We want to know the biaxial strain in the (001) plane for which the density of Si3C5 (P-43m) comes to 3.326 g/cm³ within 0.007 g/cm³. Calculations with WC, carried out in GPAW 26.7.0, will tell us. For this task, the runs have been set up at -2.25, -1.5, -0.75 and 0 % and at no other settings.

The first calculation, at 0 %, yields 3.275 g/cm³. Our current result is too low, and we know that stretching a crystal usually lowers its density. This tells us which side of the range to search, and the next run, with -0.75 %, gives 3.309 g/cm³. The last step went in the right direction but not far enough, so we go on to -1.5 %, which gives 3.345 g/cm³. Since -1.5 % and -0.75 % are neighbouring settings and neither of their results comes within the tolerance of the target, there is nothing left to try, even though the target of 3.326 g/cm³ lies between them. We therefore record -0.75 %, with 3.309 g/cm³, as the closest setting, and note that linear interpolation puts the target at about -1.10 %.